The question is which of the 9 crystals that contain yttrium reaches an effective electron mass of 0.476 mₑ within 0.010 mₑ. Each candidate gets its own calculation with rSCAN in VASP. Before these calculations, all crystal structures had been relaxed with r2SCAN. The candidates and their band gaps from earlier calculations are listed in the table.

| candidate | structure | band gap (eV) |
|---|---|---|
| YSc4AlN6 | Cm | 0.5 |
| Y2ScInO6 | R3 | 4.5 |
| Y3Sc2AlN6 | Cm | 0.7 |
| LaYCu2O4 | P2/m | 2.6 |
| YAgO2 | R-3m | 2.9 |
| Y3In2N5 | Immm | 1.3 |
| YZrNO2 | Pmma | 1.3 |
| YScAlInN4 | Cm | 1.8 |
| YScBN3 | Imm2 | 1.1 |

Among crystals that contain yttrium, those with a larger band gap mostly have a larger effective electron mass. Earlier results show this. The search uses it. The search starts with LaYCu2O4, whose effective electron mass is 0.676 mₑ. The result is above the target, so a crystal with a smaller band gap comes next. This is YScBN3, with 1.1 eV. Its result is 0.432 mₑ. Since this falls short of the target, the search moves to a larger band gap. YZrNO2 has 1.3 eV and gives 0.475 mₑ. This crystal is the one sought. No further candidates need checking.